Calculations at the PET-MAD-S 1.6+D3(BJ) level with UPET were used to find the biaxial strain in the (001) plane for which the volume per atom of TiBr4 (C2/c) equals 30.42 Å³ to within 0.10 Å³. Runs can be performed only at the settings -2.4, -1.2, 0, +1.2 and +2.4 %, and no intermediate values are accessible.

The search was started at +2.4 %, where 30.75 Å³ was found.

The value obtained so far was too high. Since stretching a crystal usually gives it more volume, the search moved to +1.2 %, which gave 30.14 Å³. The target of 30.42 Å³ falls between the results obtained with +1.2 % and +2.4 %, which are neighbouring settings, yet neither result lies within the tolerance. The nearer value, 30.14 Å³, corresponds to +1.2 %. An estimate of approximately +1.8 % is obtained by linear interpolation.